Using HSEsol in VASP 6.6.1, we calculate the band gap of candidates from a set of 11 crystals that contain arsenic, one at a time, until one lies within 0.070 eV of 1.808 eV. We did not relax the structures with the same method. They had already been relaxed with PBE. The following table gives the known mean atomic mass for each candidate.

```
candidate	structure	mean atomic mass (u)
Sb2AsN	P-4m2	83.11
In2AsP	P2_13	83.88
Al3SbAs2	I-4m2	58.76
LiCrAsI	P3m1	65.19
Au2SbAsO8	C2	59.88
Ga4Sb2AsP	P-42m	78.54
In3SbAs2	I-4m2	102.68
Ga7Sb3AsP3	R3	72.94
NbAs	NiAs type	83.91
In3AsP2	Cm	80.22
Al2SbAs	P-4m2	62.66
```

Among crystals that contain arsenic, a higher mean atomic mass mostly goes with a smaller band gap, according to earlier results. That helps us decide which candidate to try.

First we calculate In3SbAs2 and get 0.000 eV.

Since the result is too low, the next candidate should have a lower mean atomic mass. We take In3AsP2 (80.22 u) and get 0.730 eV.

Too low. We pick LiCrAsI, whose mean atomic mass is lower at 65.19 u, and obtain 0.516 eV.

The result for LiCrAsI breaks the rule of thumb, a reminder that the mean atomic mass is not the only factor. The search continues. We are below the target. The next crystal, Al3SbAs2, has a lower mean atomic mass (58.76 u) and gives 1.811 eV.

This is the crystal we were looking for, so the search stops here.